### A worked example: biaxial strain in the (0001) plane and the volume per atom of BaBPF10 (P-62m)

The task is to find the biaxial strain in the (0001) plane at which BaBPF10 (P-62m) has a volume per atom of 15.626 Å³. A result within 0.009 Å³ counts. We use PBE in GPAW. Keep in mind that we cannot pick any setting we like. Runs exist for 0, +0.5, +1 and +1.5 % and nothing else.

First try: 0 %. This gives 15.568 Å³. Physics tells us that stretching a crystal usually gives it more volume. The value is too low, so we step to +1 %. The result is 15.691 Å³. From a straight line through the last two results, we expect the target near +0.47 %. The nearest setting on offer is +0.5 %. There we get 15.628 Å³. That does it. The setting +0.5 % gives 15.628 Å³, which meets the target of 15.626 Å³, after three runs.